Task: tune the biaxial strain in the (010) plane until Sn2Te3S (Cm) has an in-plane stress of -0.96 GPa, within 0.10 GPa. All runs are r2SCAN+D3(BJ) in VASP. The available settings are limited to -3, -1.5, +1.5 and +3 %, and the answer must be sought among these.

We started at +1.5 % and got 0.72 GPa. With the value too high and knowing that more stretching needs more tensile stress, we step over to -1.5 %. That run gives -0.69 GPa. The last step went the right way but not far enough, so we went on to -3 %. It gives -1.35 GPa. No setting hits the target. -3 % and -1.5 % are neighbours and their results bracket -0.96 GPa, yet both miss the tolerance. Best of the two is -1.5 % with -0.69 GPa. Interpolating linearly, the target would be reached at about -2.1 %.